This section describes how I searched 11 crystals that contain phosphorus for a minimum optical phonon frequency of 115 cm⁻¹ (within 4 cm⁻¹), computing the minimum optical phonon frequency for each candidate in turn with PBEsol in Quantum ESPRESSO. The bulk modulus of each candidate is known from earlier calculations and is listed below.

```
candidate             bulk modulus (GPa)
GaInP2 (R3m)                          74
MgP2O6 (P4_2/mnm)                    237
ScPdP (half-Heusler)                 131
InB3P4 (I-42m)                       129
AlGaTlP3 (P3m1)                       74
AlIn2AsP2 (I-4m2)                     69
NbP (NiAs type)                      199
Al4PN3 (Pm)                          153
YRu2P2 (I4/mmm)                      182
SrCa2P2 (P-3m1)                       44
GaAlP2 (P-4m2)                        86
```

For crystals that contain phosphorus, earlier calculations show that the minimum optical phonon frequency mostly rises with the bulk modulus: a higher bulk modulus usually comes with a higher minimum optical phonon frequency. This guided my choice. Starting with InB3P4, I obtain 144 cm⁻¹. Since the result exceeds the target, the next candidate has a lower bulk modulus. I took GaAlP2 (86 GPa) and obtained 117 cm⁻¹. With this result, the crystal meets the target value 115 cm⁻¹, and no further candidates were needed.